# A target effective electron mass among crystals that contain sulfur

Among 11 crystals that contain sulfur, one with an effective electron mass of 0.459 mₑ is sought, within 0.010 mₑ. The candidates are calculated one by one with PBEsol in VASP 6.6.1.

The following values of the minimum direct gap were calculated earlier. There is one per candidate.

```
candidate    structure  minimum direct gap (eV)
ZnCu2SiSeS3         Cm                      1.0
NaInS2          Pna2_1                      2.1
MgBe3Se2S2         R3m                      2.5
RbAgS           P4/nmm                      0.6
Y2GaInS6         P-6m2                      0.4
LiBeAgS2         I-4m2                      2.3
GeSO3           P2_1/m                      3.2
Zn4Te2SeS           Pm                      0.3
Cd3HgS4             Cm                      0.6
Mg4Te2SeS        P-42m                      1.8
MgZn2CdS4           Cm                      1.9
```

For crystals that contain sulfur, earlier data link minimum direct gap and effective electron mass. A larger minimum direct gap mostly comes with a larger effective electron mass. The search follows this link.

For LiBeAgS2, the first candidate, the effective electron mass is 0.201 mₑ. The value is too low. The next crystal, GeSO3, has a larger minimum direct gap of 3.2 eV. The result is 0.768 mₑ. The linear estimate for the minimum direct gap is about 2.7 eV. Of the remaining crystals, MgBe3Se2S2 is closest, at 2.5 eV. The value is 0.383 mₑ. The search ends here without a match. Based on the results so far and the rule that guided the search, the wanted crystal should have a minimum direct gap between 2.5 eV and 3.2 eV. None of the untried candidates falls in that range. The closest result was that of MgBe3Se2S2, at 0.383 mₑ.